Goal: among 12 indium-doped crystals, find one whose change in volume per atom is 1.38 % within 0.10 %. Method: r2SCAN calculations in the unnamed code, one candidate after another. Before choosing, we collect what is already known. Earlier calculations provide the distance to the site's neighbours for each candidate:

```
candidate  crystal structure                      defect  mean distance to neighbours (Å)
HgReO3      cubic perovskite  In-doped, cell of 40 atoms                             2.09
MgGeO3                   R-3  In-doped, cell of 40 atoms                             2.21
ZnGeAs2                I-42d  In-doped, cell of 40 atoms                             2.60
SiGe3                  P-4m2  In-doped, cell of 64 atoms                             2.57
BaRuO3                  R-3m  In-doped, cell of 30 atoms                             2.16
CaGe2O5                 Pbam  In-doped, cell of 32 atoms                             2.11
TaC                rock salt  In-doped, cell of 54 atoms                             2.30
HfSiN2O                 P2_1  In-doped, cell of 30 atoms                             2.09
TaMo3N4                P-3m1  In-doped, cell of 32 atoms                             2.36
GaAs                    Pa-3  In-doped, cell of 32 atoms                             2.64
Y2ZnPt                P4/mmm  In-doped, cell of 32 atoms                             3.32
Cd6TeSe5                P3m1  In-doped, cell of 36 atoms                             2.73
```

The choice is guided by earlier results for indium-doped crystals. In these, the crystals with a larger distance to the site's neighbours mostly have a smaller change in volume per atom. Starting with In-doped MgGeO3, we obtain 3.45 %. This is too high, so the next candidate should have a larger distance to the site's neighbours. We take In-doped Cd6TeSe5, whose distance to the site's neighbours is 2.73 Å. It gives 1.03 %. Linear estimate: a distance to the site's neighbours of about 2.65 Å. Nearest candidate left: In-doped GaAs, with 2.64 Å. Result: 1.39 %. No further crystals need to be checked, because this result is within the tolerance. This crystal is the one that was looked for.